Finding a crystal with a wanted volume per atom among crystals of space group P6/mmm

The question is which of 12 crystals of space group P6/mmm reaches a volume per atom of 10.2 Å³, with a tolerance of 0.5 Å³. LDA calculations in SIESTA test one candidate at a time. The mean atomic mass of each candidate is already known:

```
candidate,mean atomic mass (u)
YAl3Ag2,64.3
BaAu5,187.0
WO3,58.0
NbSi2,49.7
NbAu2,162.3
ZrB2,37.6
In,114.8
InNi3Sn2,88.1
NaAu5,168.0
SrGa2Au3,136.3
CaPt5,169.2
NbB2,38.2
```

Among crystals of space group P6/mmm, a higher mean atomic mass mostly goes with a larger volume per atom, according to earlier results. The choice of candidate follows this.

1. Calculated first, NaAu5 gives a volume per atom of 19.7 Å³.
2. Too high, so the search moves to a lower mean atomic mass. WO3, at 58.0 u, gives 14.8 Å³.
3. The result is too high. Next is ZrB2, whose mean atomic mass is lower at 37.6 u, and it gives 9.9 Å³.

This crystal is the one that was looked for, so the search ends here.